The question is which of 13 crystals that contain zinc has a band gap of 2.91 eV, within 0.10 eV. The band gap is calculated for one candidate at a time with LDA in SIESTA. The structures used here come from an earlier relaxation with PBEsol. The mean atomic mass of each candidate is already known. The table lists it.

| candidate | structure | mean atomic mass (u) |
|---|---|---|
| MnZnCdTe3 | Imm2 | 102.6 |
| Mg5ZnO6 | Cmmm | 23.6 |
| MgZnGe2O6 | R3 | 33.1 |
| ZnAu2SnSe4 | Aem2 | 111.7 |
| HfZn2SnO6 | P2_1/c | 52.4 |
| ZnSnP2 | I-42d | 61.5 |
| Mn2ZnAl | P4/mmm | 50.6 |
| Zn2TeSe | R-3m | 84.3 |
| Zn4CdS5 | R3m | 53.4 |
| ZnS | P6_3mc | 48.7 |
| TiZnO3 | R-3 | 32.2 |
| ZrZnO3 | R3c | 40.9 |
| Mg3Zn3CdHg5S12 | P31m | 73.7 |

Earlier results for crystals that contain zinc show a trend. Those with a higher mean atomic mass mostly have a smaller band gap. This guides the choice of candidate.

Candidate one is ZnS. The calculated value is 2.31 eV. The target is higher. Hence MgZnGe2O6 is tried, whose mean atomic mass is lower at 33.1 u. Its value is 2.94 eV. The crystal matches the target within the tolerance. No further candidates are needed.